I looked for a crystal among 9 crystals of space group R3m whose minimum direct gap is 0.8 eV, allowing 0.1 eV either way, using vdW-DF3-opt2 in Quantum ESPRESSO on one candidate at a time. Before these calculations I relaxed the structures with r2SCAN.

Below are the candidates with their known mean atomic mass.

```
candidate   mean atomic mass (u)
Ge2SnN4                       46
MgCdTe2                       98
Ge2SiN4                       33
Zn5Te4Se                      92
ZnCd4Te4Se                   110
MgCdSe2                       74
InGaZnO4                      45
HfGe2N4                       54
Cd5Te4Se                     115
```

The choice is guided by earlier results for crystals of space group R3m, where a higher mean atomic mass has mostly come with a smaller minimum direct gap.

For ZnCd4Te4Se, the first candidate, I get 0.3 eV. To bring the value up I go to a lower mean atomic mass: MgCdSe2 at 74 u gives 1.3 eV. Going by a straight line through the last two results, the target lies near a mean atomic mass of 92 u. The closest remaining candidate is Zn5Te4Se, at 92 u, which gives 0.6 eV. I am closing this search without a match. From the results so far and the rule that guided the search, the crystal I am looking for should have a mean atomic mass between 74 u and 92 u, but none of the untried candidates falls in that range. The closest result was that of Zn5Te4Se, at 0.6 eV.